Problem: which of 15 films with (010) faces has an ionisation energy of 4.8 eV, within 0.1 eV? I calculate the ionisation energy with PBE+D3(BJ) in CP2K, one candidate at a time. Before these calculations, I relaxed the crystal structures with PBE. Earlier calculations give the band gap of each candidate, as listed below.

\begin{tabular}{lrrr}
\hline
candidate & crystal structure & film & band gap (eV) \\
\hline
CdHg4TeSe4(010) & Imm2 & 4.5 Å & 1.08 \\
Ga2InSb3(010) & Imm2 & 13.5 Å & 0.48 \\
GaIn2AsP2(010) & Imm2 & 4.2 Å & 1.17 \\
La4S5O(010) & Cm & 4.3 Å & 2.35 \\
Al3Ga2Sb5(010) & Cm & 8.8 Å & 0.77 \\
SiO2(010) & Cc & 13.2 Å & 1.49 \\
Mg3Zn2O5(010) & Immm & 4.3 Å & 2.27 \\
Mg3ZnO4(010) & C2/m & 7.6 Å & 1.19 \\
Ga4InSb2As3(010) & Imm2 & 8.5 Å & 0.36 \\
Ba3Zn2As4(010) & C2/m & 4.5 Å & 0.38 \\
Mg2ZnO3(010) & C2/m & 4.5 Å & 0.79 \\
Ga2In3As5(010) & Cm & 4.2 Å & 1.53 \\
Al3SbAsP(010) & Imm2 & 4.1 Å & 1.40 \\
MgSiN2(010) & Pna2\_1 & 9.7 Å & 2.93 \\
Ga3AlAs4(010) & Cm & 4.1 Å & 1.87 \\
\hline
\end{tabular}

In earlier results for films with (010) faces, the ionisation energy is mostly higher when the band gap is larger. This tells me which candidate to try. First I calculate GaIn2AsP2(010): 5.1 eV. The result is above the target. Next I try Mg2ZnO3(010), whose band gap is smaller (0.79 eV), and obtain 5.0 eV. The value is too high, so the next candidate is Al3Ga2Sb5(010), with a smaller band gap of 0.77 eV. It yields 4.8 eV. This is the crystal I was looking for, found after three runs.